The Young's modulus of crystals that contain copper and the choice of a crystal

Calculations with MACE-MPA-0 in MACE are used to find which of 12 crystals that contain copper has a Young's modulus of 109 GPa, within 6 GPa. They are made for one candidate at a time. Earlier calculations give the volume per atom of every candidate. These values are collected in the following table.

| candidate | volume per atom (Å³) |
|---|---|
| Ti6CuIr (Pm-3) | 15.442 |
| Cu2SiGeAs2S2 (R3m) | 20.051 |
| Li2TlCuO2 (I4mm) | 12.809 |
| LiCuSi2 (Cmcm) | 15.677 |
| CaCu2SnSe4 (I-4) | 26.548 |
| CoCuSi2 (Pmn2_1) | 12.455 |
| CoNiCu (Cm) | 11.249 |
| Ta2NbCo2Cu (I4/mmm) | 14.464 |
| CoNiCu2 (Pmm2) | 11.409 |
| TiCoCu2 (Pmmm) | 12.755 |
| ZnIn4CuO8 (F-43m) | 13.213 |
| Al8Cu2PtRh (C222) | 15.416 |

For crystals that contain copper, previous results indicate that the volume per atom and the Young's modulus tend to move in opposite directions, those with a larger volume per atom mostly having a lower Young's modulus. We use this to pick candidates. For CoNiCu2, the first candidate, the calculation gives a Young's modulus of 184 GPa. To bring the value down, we move to a larger volume per atom and take LiCuSi2, at 15.677 Å³. The calculation gives 67 GPa. A straight line through the last two results puts the target at a volume per atom of about 14.145 Å³. Of the remaining candidates, Ta2NbCo2Cu comes nearest, at 14.464 Å³, and it gives 138 GPa. A linear estimate from the last two results places the target near a volume per atom of 14.959 Å³. The closest candidate left is Al8Cu2PtRh, with 15.416 Å³. It yields 132 GPa. This is too high, so the next candidate should have a larger volume per atom: Ti6CuIr, with a volume per atom of 15.442 Å³. It gives 108 GPa. This crystal satisfies the search, which ends here after five runs.